**Finding a chosen effective electron mass in one of the crystals of space group R-3m**

The task is to find a crystal with an effective electron mass of 0.25 mₑ, within 0.02 mₑ, among 11 crystals of space group R-3m. Calculations run one by one with SCAN in VASP. For each candidate, the minimum direct gap is already known from earlier calculations. The values are:

```
candidate  minimum direct gap (eV)
ScAuTe2                       1.01
RbBiSe2                       1.63
CaCN2                         4.73
YAlN2                         2.51
RbBiS2                        1.92
K4ZnP2                        1.39
ScAuO2                        2.03
ZrHfO4                        4.12
B6O                           2.15
RbBiO2                        1.80
AlCuO2                        2.84
```

Earlier results for crystals of space group R-3m show a trend. Those with a larger minimum direct gap mostly have a larger effective electron mass. This guides the choice of the next candidate.

1. First: AlCuO2. Result: 0.72 mₑ.
2. The value is too high, so the search moves to a smaller minimum direct gap. ScAuTe2 has 1.01 eV, and its result is 0.25 mₑ.

The target was 0.25 mₑ. This crystal meets it. No further candidates are needed.